Density of C (diamond) as a function of share of C replaced by Si

At which share of C replaced by Si does the density of C (diamond) reach 3.125 g/cm³, within 0.080 g/cm³? PET-OMat-S calculations in UPET are used to find out. Calculations are available only at 0, 25, 62.5, 87.5 and 100 %.

At 25 %, the first calculation yields 3.286 g/cm³.
The result is above the target. A run at 62.5 % shows which way to move, giving 2.884 g/cm³.
Neither 25 % nor 62.5 % gives a result within the tolerance, although the target of 3.125 g/cm³ lies between them and no setting exists in between. The best is 25 %, with 3.286 g/cm³. A straight line through both results meets the target at roughly 40 %.